Which of 12 crystals that contain ruthenium has a formation energy of 0.507 eV/atom, within 0.050 eV/atom? We calculate the formation energy for one candidate at a time, using PBE in VASP.

We start from what is known. The following table lists the mean atomic mass of each candidate.

```
candidate             mean atomic mass (u)
RhRu (CsCl type)                    101.99
NbRuN2 (P3m1)                        55.50
CaRuTeO2 (P4/mmm)                    60.15
Pt2RuTe6 (C2/m)                     139.65
NbCr2Ru3B3 (Pmma)                    59.17
TiRuW2O8 (P2/m)                      53.72
Sc4Al3Ru (Im-3m)                     45.23
Nb2RuN3 (I4/mmm)                     54.82
TiNi3Ru3W (Pmm2)                     88.87
Ag2Ru (antifluorite)                105.60
NbAlRu2 (Heusler)                    80.51
TiCuRuW (P4mm)                       99.08
```

Earlier results for crystals that contain ruthenium show that those with a higher mean atomic mass mostly have a higher formation energy. We use this to guide the choice.

The search opens with TiNi3Ru3W, whose formation energy turns out to be -0.192 eV/atom. Too low. To bring the value up, we move to a higher mean atomic mass. The next candidate is Ag2Ru with 105.60 u, and it gives 1.053 eV/atom. A linear estimate from the last two results points to a mean atomic mass of about 98.26 u. Among the remaining crystals, TiCuRuW is closest at 99.08 u, and it yields -0.086 eV/atom. The last two results define a straight line. It reaches the target at a mean atomic mass of roughly 102.47 u, so we take RhRu, with 101.99 u. The result is 0.516 eV/atom. RhRu meets the target with 0.516 eV/atom. The search ends after four runs.